Calculations with AM05 in SIESTA 5.4.2 were used to determine at which pressure the density of states near the Fermi level of PtMo3 (Pm-3n) comes to 0.957 states/eV per atom, within 0.005 states/eV per atom. Runs are available at 0, 5, 10 and 20 GPa and at no other settings, which means the setting in question can only be one of these.

The search begins at 0 GPa, where the result is 1.017 states/eV per atom. With the first run placed at an extreme setting and its result too high, the remaining choices all lay on one side of it. The search therefore continued with 5 GPa, and the result there was 0.988 states/eV per atom. A linear estimate from the last two results places the target near 10.3 GPa. The closest setting available is 10 GPa, where the value is 0.960 states/eV per atom. The result is within the tolerance of the target, which concludes the search.